Problem: at which share of Li replaced by Na does the band gap of Li8HfO6 (R-3) reach 4.8 eV, within 0.1 eV? We answer this with WC calculations in Quantum ESPRESSO 7.5. Before these calculations, all structures were relaxed with a different method, PBEsol. Calculations are available only at the following settings: 0, 12.5, 62.5, 75 and 100 %.

At 62.5 %, the first result is 3.1 eV.

So far the value is below the target. A second point at 75 % gives 2.9 eV.

The last step took us away from the target. At 12.5 %, on the other side, the result is 4.8 eV.

Here the result meets the target within the tolerance, and the search is complete after three runs.